The task is to find, among 11 films with (010) faces, one with an ionisation energy of 4.3 eV to within 0.1 eV. Candidates are calculated one by one with PBEsol in GPAW 26.7.0.

The mean nearest-neighbour distance of each candidate is known from earlier calculations and is listed below.

```
candidate        crystal structure    film  mean nearest-neighbour distance (Å)
InCuSeS(010)                    Cc  11.9 Å                                 2.34
V2O5(010)                     Pmmn   5.8 Å                                 1.69
Ge2SnTe2Se(010)                 Cm   4.2 Å                                 2.78
Bi4Te3S3(010)                   Cm   8.4 Å                                 2.70
Pb2O3(010)                    Cmcm  16.6 Å                                 2.23
Al4GaSb5(010)                 Imm2  10.9 Å                                 2.65
Al2O3(010)                    Pbcn   4.8 Å                                 1.82
CsInTe3(010)                P2_1/c  13.3 Å                                 2.99
In3As2P(010)                  Imm2  12.8 Å                                 2.57
Si2GeN4(010)                P2_1/m   5.9 Å                                 1.70
Li3AuS2(010)                  Ibam   5.6 Å                                 2.38
```

Within films with (010) faces, earlier work shows that a lower ionisation energy is mostly found together with a larger mean nearest-neighbour distance, and candidates are chosen accordingly. Starting with In3As2P(010), one obtains 4.9 eV. The value lies above the target, so Ge2SnTe2Se(010), whose mean nearest-neighbour distance of 2.78 Å is larger, is calculated next, giving 4.5 eV. Linear estimation from the last two results points to a mean nearest-neighbour distance near 2.88 Å. CsInTe3(010), whose mean nearest-neighbour distance is 2.99 Å, is the closest left, and it gives 4.3 eV. That result is within the tolerance, and this crystal is therefore the one sought.